Looking through crystals that contain platinum for the right mean nearest-neighbour distance

My goal was to find, among 12 crystals that contain platinum, one whose mean nearest-neighbour distance comes to 2.3443 Å within 0.0300 Å. I ran RPBE calculations in SIESTA 5.4.2 for one candidate at a time. For guidance I used the known mean atomic mass of each candidate, given in this table.

```
candidate             mean atomic mass (u)
Fe2Ni9Pt (P4/mmm)                    69.58
Co2Pt2Si3Ge (Pm)                     83.11
Rb2PtCl6 (Fm-3m)                     64.30
PdPtF8 (C2)                          45.35
TiCuPtW (P4mm)                      122.58
Ni3PdPt4Si8 (Pm)                     80.47
PdPtCl8 (Imm2)                       58.51
Ga2Pt (antifluorite)                111.51
NiPtRu2 (P4/mmm)                    113.98
CoPtB2 (I-4m2)                       68.91
CoPt (CsCl type)                    127.01
Al4CoPt (I422)                       60.32
```

The choice was guided by earlier results on crystals that contain platinum: those with a higher mean atomic mass mostly also have a larger mean nearest-neighbour distance.

For Al4CoPt, my first calculation, I got 2.5702 Å.

That was too high. I tried PdPtF8 next, with a mean atomic mass of 45.35 u, which is lower, and found 1.9439 Å.

Following a straight line through the last two results, the target lies at a mean atomic mass of about 54.92 u. The nearest crystal left is PdPtCl8 (58.51 u), and its result was 2.3433 Å.

So this is the crystal I was looking for, and I stopped after three runs.